At which biaxial strain in the (100) plane does the strain normal to the plane of Ti2NbN3 (Immm) come to -0.917 %, within 0.200 %? Calculations with PET-MAD-S 1.6, run in UPET 0.3.1, are used to settle this. Runs are possible only at the following settings: -2, -1, +1 and +2 %.

The first run, at +2 %, gives -1.544 %. It is known that a crystal that is stretched in a plane usually gets thinner across it. With the value so far too low, the workflow continues on the side this indicates and calculates +1 %, which yields -0.831 %. The result is within the tolerance, so the workflow accepts it and stops the search.